Which of the 10 crystals that contain silver has a density within 0.40 g/cm³ of 5.56 g/cm³? I calculated the candidates in turn with PBE, using VASP 6.6.1. Each candidate's mean atomic mass, which was available beforehand, is given below.

| candidate | structure | mean atomic mass (u) |
|---|---|---|
| InAg3 | Cu3Au type | 109.61 |
| Ta3Ag | Cu3Au type | 162.68 |
| NbAg4 | Im-3m | 104.88 |
| Ag2Cl3 | P-3m1 | 64.42 |
| Zn2Tl2Ag | I4/mmm | 129.48 |
| LaAl3Ag | Cmcm | 65.55 |
| AgSi | P4/nmm | 67.98 |
| AgAu3 | Cu3Au type | 174.69 |
| InAg2 | fluorite | 110.19 |
| Ag2Sb | P6/mmm | 112.50 |

Earlier results for crystals that contain silver show that those with a higher mean atomic mass mostly also have a higher density, and this is used to guide the choice of candidates.

1. For the first candidate, Zn2Tl2Ag, the density comes out as 9.07 g/cm³.
2. The value is too high. Moving to a lower mean atomic mass, the next candidate was NbAg4, with 104.88 u, and it gave 7.33 g/cm³.
3. Draw a straight line through the last two points. It reaches the target at a mean atomic mass of roughly 79.86 u. AgSi, at 67.98 u, is the closest match left. It gives 6.71 g/cm³.
4. That is too high, so the next candidate should have a lower mean atomic mass: Ag2Cl3, at 64.42 u. It gave 4.39 g/cm³.
5. That is too low, so the next candidate should have a higher mean atomic mass: LaAl3Ag, at 65.55 u. It gave 5.13 g/cm³.

After five runs, the search has not found a suitable crystal. The results and the guiding rule place the wanted mean atomic mass between 65.55 u and 67.98 u, yet no candidate left to try lies in that interval. The nearest value came from LaAl3Ag, with 5.13 g/cm³.